Selecting from crystals of space group P6/mmm by shear modulus

Task: among 12 crystals of space group P6/mmm, find one whose shear modulus is 47 GPa, within 9 GPa. The shear modulus comes from r2SCAN calculations in VASP 6.6.1, done one at a time. The mean nearest-neighbour distance of each candidate is known from earlier calculations:

| candidate | mean nearest-neighbour distance (Å) |
|---|---|
| YGa2 | 2.665 |
| WO3 | 1.906 |
| TiNbB4 | 1.983 |
| TaSi2 | 2.559 |
| HfB2 | 2.042 |
| ThAg2 | 2.965 |
| AlB2 | 1.944 |
| TiB2 | 1.958 |
| ScB2 | 2.056 |
| SrHg2 | 3.104 |
| Zr | 2.992 |
| ZrB2 | 2.069 |

Earlier results for crystals of space group P6/mmm show that those with a larger mean nearest-neighbour distance mostly have a lower shear modulus. This guides the choice of the next candidate.

WO3 is calculated first. The result is 121 GPa.

The value lies above the target, so the next candidate needs a larger mean nearest-neighbour distance. ZrB2, with 2.069 Å, gives 238 GPa.

For ZrB2 the value went the wrong way, contrary to the rule of thumb. The mean nearest-neighbour distance alone does not decide the outcome, and the search continues. Since the value is too high, Zr is chosen next for its larger mean nearest-neighbour distance, 2.992 Å. It gives 51 GPa.

The result meets the target value 47 GPa. This crystal is the one sought, found after three runs.